Tuning the volume per atom of TiV4Si3 (I4/mcm) by biaxial strain in the (001) plane

Problem: for TiV4Si3 (I4/mcm), which biaxial strain in the (001) plane brings the volume per atom to 13.049 Å³ within 0.040 Å³? Each trial is a PBE calculation in the unnamed plane-wave code. The search is restricted to -3, -1.5, 0, +1.5 and +3 %, since no other settings can be run.

The first run, at 0 %, gives 13.421 Å³. With the value too high and given that stretching a crystal usually gives it more volume, the search moves to -3 %. Result: 12.961 Å³. The target lies between the results at -3 % and 0 %, so -1.5 %, between the two, comes next. It gives 13.168 Å³. Between -3 % and -1.5 % the result passes 13.049 Å³, but no available setting lies within the tolerance. Best: -3 %, giving 12.961 Å³. A straight line through the two results gives about -2.4 % for 13.049 Å³.